La2SO2 (P-3m1): matching a target minimum optical phonon frequency through the biaxial strain in the (11-20) plane

For La2SO2 (P-3m1), we looked for the biaxial strain in the (11-20) plane at which the minimum optical phonon frequency was 107.98 cm⁻¹, give or take 0.50 cm⁻¹. We ran PBEsol in VASP at one setting after another. We restricted ourselves to -1.2, 0, +1.2 and +2.4 %, because no calculations could be carried out at any other setting.

The first run, at 0 %, gave 105.79 cm⁻¹. Too low. One run did not tell us the direction, so we made a second one at -1.2 % and got 107.66 cm⁻¹. Since this was close enough to the target of 107.98 cm⁻¹, no further runs were needed.